At which strain along [001] under uniaxial stress does the minimum direct gap of KZnF3 (cubic perovskite) reach 8.518 eV, within 0.004 eV? Calculations with G0W0@PBE in ABINIT 10.8.3 answer this. The crystal structures were relaxed beforehand with PBE. Runs can be performed at -2.4, -1.6, -0.8 and 0 % and at no other setting.

First run: 0 %, with 8.436 eV.

With the first run at an extreme setting giving too low a value, the search can continue on one side only. It continues with -0.8 %, which gives 8.467 eV.

By a straight line through the last two results, the target lies at about -2.12 %. Run at the nearest setting, -2.4 %: 8.519 eV.

This meets the target within the tolerance, and no further runs are needed.

The following table collects each run described, in chronological order.

```
strain (%)  minimum direct gap (eV)
0                             8.436
-0.8                          8.467
-2.4                          8.519
```